The goal is to find, among 9 crystals with the rutile structure, one with a band gap of 7.9 eV ± 0.2 eV. Each candidate is calculated with HSE06 in VASP 6.6.1. The table lists the mean nearest-neighbour distance of each candidate, taken from earlier calculations.

```
candidate,mean nearest-neighbour distance (Å)
ZrO2,2.100
PbO2,2.155
RuSe2,2.422
RuS2,2.293
SnO2,2.060
RuO2,1.910
SiO2,1.757
TiO2,1.941
HfO2,2.078
```

Among crystals with the rutile structure, a larger mean nearest-neighbour distance has mostly gone with a smaller band gap in earlier results. The search uses this to pick candidates.

The first candidate is RuO2, with a band gap of 0.0 eV. The result is below the target. We move to a smaller mean nearest-neighbour distance and try SiO2 (1.757 Å), which gives 7.8 eV. This is the crystal the search was looking for.